This search looked for a crystal among 10 crystals that contain indium with a minimum direct gap of 1.04 eV, within 0.08 eV. The minimum direct gap was computed one candidate at a time, with r2SCAN in VASP. For each candidate, the mean nearest-neighbour distance was known from earlier calculations. The values were as follows.

<table>
<tr><th>candidate</th><th>structure</th><th>mean nearest-neighbour distance (Å)</th></tr>
<tr><td>ScGa2InO6</td><td>R3</td><td>1.973</td></tr>
<tr><td>Al3InAs4</td><td>Pm</td><td>2.473</td></tr>
<tr><td>YIn2N3</td><td>C2/c</td><td>2.320</td></tr>
<tr><td>Al2InAs2P</td><td>I-4m2</td><td>2.458</td></tr>
<tr><td>LiInO2</td><td>P6_3/mmc</td><td>1.880</td></tr>
<tr><td>Sc2AlInN4</td><td>Cm</td><td>2.162</td></tr>
<tr><td>NaSrIn3P4</td><td>P-43m</td><td>2.655</td></tr>
<tr><td>AlInO3</td><td>R3m</td><td>1.935</td></tr>
<tr><td>Ga3InO6</td><td>Cm</td><td>1.881</td></tr>
<tr><td>InP</td><td>P4_2/mnm</td><td>2.536</td></tr>
</table>

Among crystals that contain indium, a larger mean nearest-neighbour distance had mostly come with a smaller minimum direct gap in earlier results, so this trend was followed when picking candidates.

1. The first candidate was Al3InAs4, with a calculated minimum direct gap of 1.72 eV.
2. This was too high, so a crystal with a larger mean nearest-neighbour distance was chosen next: NaSrIn3P4, whose mean nearest-neighbour distance was 2.655 Å. It gave 0.64 eV.
3. A straight line through the last two results put the target at a mean nearest-neighbour distance of about 2.588 Å. Of the remaining candidates, InP came closest, with 2.536 Å, and it gave 1.18 eV.

In total, three runs were made. Judging from the results and the rule used for the search, the mean nearest-neighbour distance of the wanted crystal was expected to lie between 2.536 Å and 2.655 Å. None of the remaining candidates had a mean nearest-neighbour distance in this range, so the search ended there. The closest value had been 1.18 eV, obtained for InP.